Thickness of a film with (010) faces and the band gap of CuAgS (Cmcm)

The aim is to find the thickness of a film with (010) faces for which CuAgS (Cmcm) has a band gap of 1.205 eV, to within 0.040 eV. Calculations with PBE, carried out in Quantum ESPRESSO 7.5, serve this purpose. For this purpose, computations are limited to the values 3.4, 6.8, 10.3 and 13.7 Å.

An initial calculation at 6.8 Å yields 0.689 eV. The result lies below the target. Since one run alone does not show which way to go, a further calculation follows at 10.3 Å. It yields 0.480 eV. The last step went in the wrong direction. The next run is therefore made at 3.4 Å, on the other side, and gives 1.190 eV. With this result the target of 1.205 eV is met within the tolerance, and the search is complete.